### Selection from crystals of space group P-3m1 by shear modulus

Target: a shear modulus of 32.3 GPa within 2.0 GPa, among 11 crystals of space group P-3m1. Each candidate was calculated individually with WC using SIESTA 5.4.2.

Values of the volume per atom from earlier calculations are collected below for all candidates.

```
candidate   volume per atom (Å³)
Sr3ZrTi2O9                  12.6
CaMg2As2                    23.2
HgPb2Te3                    31.5
Al2InF9                     13.9
Pb3Te2S                     31.1
Mg3SO2                      12.1
ScInCu2O4                   13.2
CuPtSn2                     19.6
Cd2PbSe2S                   23.6
CdPb2Te3                    31.5
Sn3Te2S                     29.0
```

The choice of candidates relied on earlier results for crystals of space group P-3m1, in which the shear modulus is mostly lower where the volume per atom is larger.

The first candidate is Pb3Te2S, with a shear modulus of 28.5 GPa.

To raise the result, a candidate with a smaller volume per atom was selected: Sn3Te2S, with 29.0 Å³. It gives 31.0 GPa.

With this result within the tolerance, the search is complete. It required two runs.